The goal is a crystal with a lattice parameter a of 3.09 Å, within 0.03 Å, from among 12 crystals of space group Pmn2_1 that contain germanium. Each candidate is computed separately using PBEsol in CP2K. Listed below is the mean atomic mass, already available, for each candidate.

| candidate | mean atomic mass (u) |
|---|---|
| TiTaSiGe | 82.4 |
| CoPtSiGe | 88.7 |
| Ru2SiGe | 75.7 |
| NiRuSiGe | 65.1 |
| IrGeP | 98.6 |
| SiGeO4 | 27.5 |
| Pd2SiGe | 78.4 |
| NiPtGe2 | 99.8 |
| NiPdGe2 | 77.6 |
| BaZrGe2 | 93.5 |
| PtIrGe2 | 133.1 |
| Pt2SiGe | 122.7 |

Among crystals of space group Pmn2_1 that contain germanium, a higher mean atomic mass has mostly gone with a larger lattice parameter a in earlier results. The choice of candidates follows this. Starting with BaZrGe2, the result is 3.95 Å. This is too high, so a crystal with a lower mean atomic mass is next: SiGeO4, with 27.5 u. It gives 2.81 Å. To raise the value, a candidate with a higher mean atomic mass is taken: NiRuSiGe, at 65.1 u. The result is 3.10 Å. This is the crystal sought. The search ends after three runs.